Which of the crystals of space group P-4m2 that contain phosphorus has the wanted transverse speed of sound

Using PBEsol in VASP, we calculate the transverse speed of sound of 12 crystals of space group P-4m2 that contain phosphorus one by one until one reaches 2.5 km/s, within 0.1 km/s. The table below lists the mean nearest-neighbour distance of each candidate, taken from earlier calculations.

| candidate | mean nearest-neighbour distance (Å) |
|---|---|
| Al2Ga3InP6 | 2.3788 |
| Ga3InP4 | 2.3840 |
| In4SbAsP2 | 2.6099 |
| In2BiP | 2.6708 |
| GaIn3P4 | 2.4816 |
| In2SbP | 2.6423 |
| In6SbAs2P3 | 2.5988 |
| In2AsP | 2.5766 |
| In3AsP2 | 2.5660 |
| GaIn2As2P | 2.5147 |
| Ga3CuP2Se2 | 2.3618 |
| InB3P4 | 2.0528 |

Earlier data on crystals of space group P-4m2 that contain phosphorus show a tendency that helps here. Those with a larger mean nearest-neighbour distance mostly have a lower transverse speed of sound, and the next candidate is chosen accordingly.

For Ga3CuP2Se2, the first candidate, the calculated transverse speed of sound is 2.8 km/s.

That is too high, so the next candidate has a larger mean nearest-neighbour distance: Al2Ga3InP6, with 2.3788 Å. It gives 3.5 km/s.

With Al2Ga3InP6 the value moved away from the target. The mean nearest-neighbour distance is a useful guide but not a complete one, so we continue. Since the result lies above the target, we turn to a crystal with a larger mean nearest-neighbour distance. This is In6SbAs2P3, at 2.5988 Å, and it gives 2.3 km/s.

Joining the last two results by a straight line, the target falls at a mean nearest-neighbour distance of roughly 2.5621 Å. Among those left, In3AsP2 with 2.5660 Å is nearest, and its result is 2.5 km/s.

That is within the tolerance of the target, and this crystal is the one we wanted.